Locating the biaxial strain in the (0001) plane at which GaInAs2 (P3m1) reaches a target density

GaInAs2 (P3m1): the biaxial strain in the (0001) plane is sought at which the density equals 5.445 g/cm³ within 0.008 g/cm³. Runs use PBEsol in SIESTA 5.4.2. Runs are available only at -1.5, -1, -0.5 and 0 %.

Starting at 0 %, the calculation gives 5.347 g/cm³.

The last result was too low. Given that stretching a crystal usually lowers its density, −1 % is chosen next. It yields 5.429 g/cm³.

The value moved toward the target without reaching it, so the next run goes further, to −1.5 %. It gives 5.471 g/cm³.

Result: no suitable setting. The target, 5.445 g/cm³, is bracketed by −1.5 % and −1 %, which are adjacent among the available settings. Neither is within tolerance. The nearest value, 5.429 g/cm³, comes from −1 %. Interpolating linearly gives about −1.19 %.

The table gives every run in chronological order.

| strain (%) | density (g/cm³) |
|---|---|
| 0 | 5.347 |
| −1 | 5.429 |
| −1.5 | 5.471 |